Finding the strain along [001] under uniaxial stress that gives Cu3AsS4 (P-43m) a desired volume per atom

Suppose we need the volume per atom of Cu3AsS4 (P-43m) to be 18.790 Å³, within 0.005 Å³. Calculations with MACE-MPA-0 in MACE tell us which strain along [001] under uniaxial stress achieves this. Calculations are available only at the following settings: 0, +1, +2 and +3 %.

A first calculation at +2 % yields 18.761 Å³.
The value so far is too low. Since stretching a crystal usually gives it more volume, the next setting to try is +3 %, which gives 18.790 Å³.
This is within the tolerance, so the search ends here after two runs.